# Searching among crystals with the zinc-blende structure for a wanted maximum zone-centre phonon frequency without LO shift

In this part I wanted to find out which of 14 crystals with the zinc-blende structure has a maximum zone-centre phonon frequency without LO shift of 484 cm⁻¹, within 10 cm⁻¹. I calculated the maximum zone-centre phonon frequency without LO shift for one candidate at a time with MACE-MPA-0 in MACE 0.3.16.

I started from the known mean atomic mass of the candidates, listed below.

```
candidate  mean atomic mass (u)
ZnSe                       72.2
ZnTe                       96.5
GaP                        50.3
GaAs                       72.3
BP                         20.9
WC                         97.9
NbC                        52.5
ZnO                        40.7
GaN                        41.9
MoC                        54.0
HgS                       116.3
HgO                       108.3
GeSn                       95.7
ZnS                        48.7
```

My choice was guided by a trend in earlier results for crystals with the zinc-blende structure: those with a higher mean atomic mass mostly have a lower maximum zone-centre phonon frequency without LO shift.

1. The first candidate I calculated was NbC, and its maximum zone-centre phonon frequency without LO shift came out as 368 cm⁻¹.
2. The value was too low. I therefore picked BP, with a lower mean atomic mass of 20.9 u, and got 490 cm⁻¹.

So this is the crystal I was searching for, and I stopped at this point.